Selecting among films with (100) faces that contain germanium by maximum atomic spin moment

Which of 9 films with (100) faces that contain germanium has a maximum atomic spin moment of 0.99 μB, within 0.10 μB? To answer this, the candidates are calculated one at a time with PBEsol in VASP 6.6.1. For each candidate, the mean nearest-neighbour distance is already known from earlier calculations. The following table gives these values.

```
candidate        crystal structure                   film  mean nearest-neighbour distance (Å)
Tl2FeGeTe4(100)              I-42m                  8.2 Å                                 2.78
V2W5Si5Ge3(100)                  –  8 Å, V at the surface                                 2.57
MnFeGe4(100)                  I422                  8.8 Å                                 2.40
MnCoGe2(100)                  C2/m                  5.5 Å                                 2.40
Mn2FeGe(100)                  Ama2                  8.2 Å                                 2.42
CeNi2Ge2(100)               I4/mmm                  4.1 Å                                 2.38
MnAlGe(100)                 P4/nmm                  3.8 Å                                 2.49
CoRuSiGe(100)                 P2_1                  9.2 Å                                 2.32
GdFe2Ge2(100)               I4/mmm                  8.0 Å                                 2.43
```

The choice is guided by earlier results. For films with (100) faces that contain germanium, those with a larger mean nearest-neighbour distance mostly show a larger maximum atomic spin moment.

The first calculation is for Tl2FeGeTe4(100). Its maximum atomic spin moment is 3.13 μB.

Since this is too high, V2W5Si5Ge3(100) is chosen next. Its mean nearest-neighbour distance, 2.57 Å, is smaller. It gives 0.97 μB.

So this crystal meets the target of 0.99 μB. The search stops.